### Which of the crystals of space group P-3m1 had the maximum zone-centre phonon frequency without LO shift we wanted

The search ran over 14 crystals of space group P-3m1, looking for a maximum zone-centre phonon frequency without LO shift of 821.08 cm⁻¹ within 30.00 cm⁻¹. Candidates were calculated one after another with MACE-MPA-0 in MACE 0.3.16.

Earlier calculations had already given us the mean nearest-neighbour distance of all the candidates. They are listed here.

```
candidate,mean nearest-neighbour distance (Å)
HfTi2C3,2.21
Rb4AuRhC4,2.17
Mg3Te2S,2.84
VMnP2,2.32
Cu2Pt3,2.53
CuPtSn2,2.69
Sr3HfTi2O9,2.14
Li2GaBiO4,1.91
Sc5GaN6,2.22
Sn3Te2S,3.08
PdPtS2,2.53
Y2SO2,2.40
K2BaS2,3.12
Nb2VCN2,2.16
```

Earlier work on crystals of space group P-3m1 had shown that a larger mean nearest-neighbour distance mostly meant a lower maximum zone-centre phonon frequency without LO shift, so we chose accordingly.

Our first calculation was for HfTi2C3 and gave a maximum zone-centre phonon frequency without LO shift of 643.77 cm⁻¹. It was too low, so we went for a crystal with a smaller mean nearest-neighbour distance. That was Sr3HfTi2O9, at 2.14 Å, and it came out at 826.72 cm⁻¹. That matched the target of 821.08 cm⁻¹, and the search ended after two runs.